This search goes through 10 crystals of four elements to find one whose formation energy is -0.86 eV/atom, within 0.08 eV/atom. Candidates are run one at a time with PBEsol in Quantum ESPRESSO 7.5.

Earlier calculations give the mean nearest-neighbour distance of each candidate, listed in the table below.

```
candidate   structure  mean nearest-neighbour distance (Å)
YScIn2N4         Pmm2                                 2.29
ScAlInN3         I4mm                                 2.08
ZrMoSiGe       P4/mmm                                 2.67
AlGa2InSe6         R3                                 2.54
Al2GaAs2P        Imm2                                 2.40
MgZn2CdO4        Amm2                                 1.99
ScV2BrN2        P-6m2                                 2.09
Zr2Hf3SnO2         C2                                 2.22
Sc4CuAg3O8       R-3m                                 2.02
Ca2TaBiO6      P2_1/c                                 2.09
```

The search is guided by a trend seen in earlier results for crystals of four elements. Those with a larger mean nearest-neighbour distance mostly also have a higher formation energy.

We start with AlGa2InSe6, which gives -0.51 eV/atom.

The result is above the target. We move to a crystal with a smaller mean nearest-neighbour distance, Al2GaAs2P at 2.40 Å, and obtain -0.43 eV/atom.

The result for Al2GaAs2P moved away from the target, against the rule of thumb, so the mean nearest-neighbour distance is not all that counts. The search goes on. Since the value is too high, we pick Zr2Hf3SnO2, whose mean nearest-neighbour distance is smaller at 2.22 Å. The calculation gives -1.42 eV/atom.

The linear estimate from the last two results is a mean nearest-neighbour distance of about 2.32 Å. We take YScIn2N4, the nearest candidate left with 2.29 Å, and obtain -0.90 eV/atom.

Its result is within the tolerance, so the search stops here with this crystal as the answer.